Here we search for the biaxial strain in the (111) plane at which the mean nearest-neighbour distance of BaSrTi2O6 (Fm-3m) equals 2.1504 Å to within 0.0020 Å, using MACE-MPA-0 in MACE 0.3.16. The workflow supports runs at -1.5, -0.75, 0, +0.75 and +1.5 % and at no other settings.

We start at 0 %, which gives 2.1600 Å. With the value too high at this point, the physics helps: stretching a crystal usually moves its atoms apart. Following that, the next setting is -1.5 %, which gave 2.1403 Å. A linear estimate based on the last two runs gives about -0.73 %. The closest available choice is -0.75 %, which yields 2.1501 Å. That is within the tolerance, so the search stops here.